### RuMoN (I-4m2): reaching a target volume per atom by varying the pressure

The question here is at which pressure the volume per atom of RuMoN (I-4m2) comes to 11.9 Å³, to within 0.1 Å³. Calculations with PET-OMat-S in UPET are used to find it. The settings open to us are limited to 0, 4, 8 and 12 GPa, so only these can be considered.

The first run, at 12 GPa, gives 11.3 Å³. The result is too low. Physics helps with the next choice here: pressure lowers the volume per atom. Following this, we move to 8 GPa, which gives 11.5 Å³. By a linear estimate through the last two runs, the target lies near 0.0 GPa. The run at 0 GPa, the nearest available setting, gives 11.9 Å³. With this, the target of 11.9 Å³ is met within the tolerance, and we stop.